For V2CdO6 (C2/m), the biaxial strain in the (010) plane is to be found at which the band gap equals 2.51 eV to within 0.01 eV. The question is answered by calculations with r2SCAN+rVV10, using VASP 6.6.1. All calculations were performed on structures previously relaxed with PBEsol. No settings other than 0, +1, +2 and +3 % were considered in the calculations.

The value obtained in the first run, at 0 %, is 2.44 eV. A value that was too low was obtained in the first run, which used one of the two extreme settings. The remaining candidates all lay on one side, and +1 % was taken next. The result was 2.51 eV. The target 2.51 eV is thereby reached within the tolerance, and no further runs were made.